At which strain along [11-20] under uniaxial stress does the maximum zone-centre phonon frequency without LO shift of SiC (wurtzite) come to 828.5 cm⁻¹? The tolerance is 0.4 cm⁻¹. To answer this, I ran PBEsol calculations in VASP. Results can be computed for -2.25, -1.5, -0.75 and 0 %, but not for any other setting.

The first calculation is at 0 %. The result is 825.8 cm⁻¹. The first result, taken at the outermost setting, was under the target. The search can only move one way from there, so -1.5 % followed, giving 831.3 cm⁻¹. A linear estimate from the last two runs puts the target near -0.74 %. The closest setting I can use is -0.75 %. The result there is 828.5 cm⁻¹. This is within the tolerance. The search is complete.